In this part I wanted to find out at which biaxial strain in the (010) plane the strain normal to the plane of Si11Ge5 (Pm) reaches -0.38 %, within 0.09 %. To answer this I ran calculations with PBE in VASP. Only -2, -1, +1 and +2 % could be used as settings in my runs.

I began with a run at -2 %, which gave 1.07 %. The value so far was too high. Since a crystal that is stretched in a plane usually gets thinner across it, I moved to -1 %, which gave 0.46 %.

From a linear estimate based on the last two runs, the target should be at about +0.4 %. I ran the closest available setting, +1 %, and got -0.39 %. Since this lies within the tolerance, I took it as the final result and stopped.

I have collected every run in the following table, keeping the order in which they were done.

```
strain (%)	normal strain (%)
-2	1.07
-1	0.46
1	-0.39
```